# On the biaxial strain in the (0001) plane required for a given density of MgZnPI (P3m1)

This problem asks for the biaxial strain in the (0001) plane that brings the density of MgZnPI (P3m1) to 3.744 g/cm³, within 0.006 g/cm³. Each run is a PBEsol calculation in GPAW. A run may be performed at each of the settings -0.8, 0, +0.8 and +1.6 %, but at no other setting.

Starting at 0 %, the calculation gives 3.697 g/cm³.

With the value too low, the choice of the next setting follows from physics: stretching a crystal usually lowers its density. The run at −0.8 % gives 3.740 g/cm³. This is within the tolerance, and the search ends here.